This problem asks for the isotropic strain that brings the band gap of YN (rock salt) to 0.24 eV, within 0.01 eV. Each run is a PBE calculation in the unnamed code. Runs are possible at -3, -2.5, -1.5, -1, -0.5, 0, +0.5, +1, +1.5, +2, +2.5 and +3 %, and at no intermediate or other setting.

The initial calculation at 0 % yields 0.21 eV. The result lies below the target, and one run alone does not indicate the direction of change. A second run at +2.5 % gives 0.32 eV. The straight line through the two most recent results meets the target at roughly +0.68 %. At +0.5 %, the nearest setting available, the result is 0.24 eV. This result is acceptable within the tolerance, which ends the search.